At which share of S replaced by Se does the density of GeS (R3m) reach 4.26 g/cm³, within 0.06 g/cm³? To answer this, calculations with rVV10 in VASP are run at several settings. A run is possible at each of 0, 25, 50, 75 and 100 %, and these are the only settings we can use.

Starting at 75 %, we obtain 4.82 g/cm³.

The value so far lies above the target. Since one run cannot show the direction to go, we try 25 % next and obtain 4.26 g/cm³. This lies within the tolerance of the target, so the search ends here.